## Data for LaLuAl2O6 (P4/mmm): lattice parameter c against pressure

Sought: the pressure that gives LaLuAl2O6 (P4/mmm) a lattice parameter c of 7.480 Å, within 0.003 Å. All runs were made with PBE in Quantum ESPRESSO. No settings other than 0, 1.5, 3 and 4.5 GPa were considered in the calculations.

The first run, at 4.5 GPa, gives 7.422 Å. The next run used 1.5 GPa, which gave 7.459 Å. This setting was chosen on the side indicated by physics, since pressure usually shortens the lattice parameters and the preceding value was too low. By a linear estimate from the last two runs, the target lies at about −0.2 GPa. The run is made at the nearest available setting, 0 GPa, and gives 7.478 Å. With 7.478 Å at 0 GPa, the target is reached. The search required three runs.